Biaxial strain in the (001) plane and the density of Si3Sn2Pb3 (Pm)

The task is to find the biaxial strain in the (001) plane that brings the density of Si3Sn2Pb3 (Pm) to 6.28 g/cm³. A deviation of up to 0.01 g/cm³ is accepted. We use PBE in the unnamed code. We can compute results at -2.4, -1.6, -0.8 and 0 %, and at no other setting.

The first run, at 0 %, gives 6.15 g/cm³. The current result is too low. Because stretching a crystal usually lowers its density, the search turned to -0.8 %, which gave 6.20 g/cm³. The last two runs define a straight line. It meets the target near -2.08 %. The nearest setting we can use is -2.4 %, which gives 6.30 g/cm³. The target falls between the values at -2.4 % and -0.8 %. A run at -1.6 %, in between, gives 6.25 g/cm³. Two neighbouring settings, -2.4 % and -1.6 %, bracket the target of 6.28 g/cm³. Their results both fall outside the tolerance. No other settings lie between them. The best is -2.4 %, with 6.30 g/cm³. Interpolating in a straight line gives about -2.08 %.